The biaxial strain in the (0001) plane is sought at which the effective hole mass of MoSeS (P3m1) comes to 0.77 mₑ, within 0.01 mₑ. The effective hole mass is calculated with PBE+D3(BJ) in VASP. The admissible settings are -0.75, 0, +0.75 and +1.5 %, and no others.

First run, at 0 %: 0.83 mₑ. The value is too high. One run does not give the direction, so a second run follows at +1.5 %: 0.77 mₑ. This is close enough to the target, and the search ends here after two runs.